This search uses PET-OMAD-S in UPET to find the pressure at which NaI (rock salt) reaches a Debye temperature of 174.5 K within 1.0 K. Keep in mind that the search is limited to the settings 0, 0.5, 1, 1.5 and 2 GPa, because runs can only be carried out at these.

At 0 GPa, the starting point, the calculation yields 156.7 K. With the starting setting at one extreme and its result too low, the remaining options all lay in one direction. Following that direction, 0.5 GPa was run next and gave 163.9 K. Since the last step helped but did not reach the target, we take 1 GPa, further along, and get 169.4 K. From a linear estimate based on the last two runs, about 1.46 GPa should reach the target. The closest setting available is 1.5 GPa, giving 174.5 K. The value is within the tolerance, which completes the search after four runs.